**Pressure as a handle on the change in volume per atom of GaHgSe2 (I4/mcm)**

The goal is to find the pressure at which the change in volume per atom for GaHgSe2 (I4/mcm) comes to -12.629 %, within 0.500 %. I ran r2SCAN calculations in VASP 6.6.1 at several settings. The calculations can only be done at 2, 4, 6 and 8 GPa. Any answer has to come from that set.

The first run, at 2 GPa, gives -5.492 %. Since the first run used an extreme setting and its value was too high, the search can only move one way from there. The next run, with 6 GPa, gave -12.864 %. That sits within the tolerance of the target, so no further runs are needed. Total: two runs.